Which of 9 crystals of the CsCl type has a minimum direct gap of 6.3 eV, within 0.1 eV? The minimum direct gap is calculated for one candidate at a time with HSE06@PBE in GPAW 26.7.0. The calculations start from structures that had been relaxed with PBE. The mean atomic mass of each candidate is already known and is listed below.

```
candidate  mean atomic mass (u)
CsAu                      164.9
NaI                        74.9
TlI                       165.6
RbI                       106.2
CsCl                       84.2
KI                         83.0
CsI                       129.9
KCl                        37.3
RbF                        52.2
```

The choice of the next candidate follows a tendency seen in earlier results for crystals of the CsCl type, where a higher mean atomic mass mostly goes with a smaller minimum direct gap. For TlI, the first candidate, the minimum direct gap comes out as 2.6 eV. The result lies below the target. Moving to a lower mean atomic mass, we calculate NaI (mean atomic mass 74.9 u) and find 3.6 eV. Because this is too low, the search moves to KCl, a crystal with a lower mean atomic mass of 37.3 u. Its result is 6.3 eV. With 6.3 eV, KCl meets the target, so three runs were needed in total.